One by one, 10 crystals that contain oxygen can be calculated with LAK in VASP. The question is which of them has a formation energy of -1.67 eV/atom, within 0.07 eV/atom. Each candidate's volume per atom has been calculated before. The values are as follows.

```
candidate,structure,volume per atom (Å³)
Sr2ZrFeO6,Fm-3m,12.550
KLaHfTiO6,F-43m,13.056
Sc2TeO2,I4/mmm,16.819
BaTiO3,R3m,13.523
Zr2HfPb3O9,P3m1,14.980
SrPbO3,Imma,15.341
BaSrZrPbO6,F-43m,15.380
HfTiSn2O6,Amm2,13.887
Sr3SeO2,P-3m1,21.706
CsLiSO,P3m1,25.964
```

Earlier results for crystals that contain oxygen show that those with a larger volume per atom mostly have a higher formation energy. This guides the choice of the next candidate. We begin with Sc2TeO2. Its formation energy comes out as -2.95 eV/atom. The result lies below the target. We move to a crystal with a larger volume per atom, Sr3SeO2 (21.706 Å³), and get -2.63 eV/atom. The value is below the target, so the next choice is CsLiSO, with a larger volume per atom of 25.964 Å³, and it gives -1.10 eV/atom. With a target of -1.67 eV/atom, the search comes up empty. Judging by the results and the rule that shaped the search, a suitable crystal would need a volume per atom between 21.706 Å³ and 25.964 Å³. Among the candidates not yet tried, none lies in that band. The nearest result remains that of CsLiSO, at -1.10 eV/atom.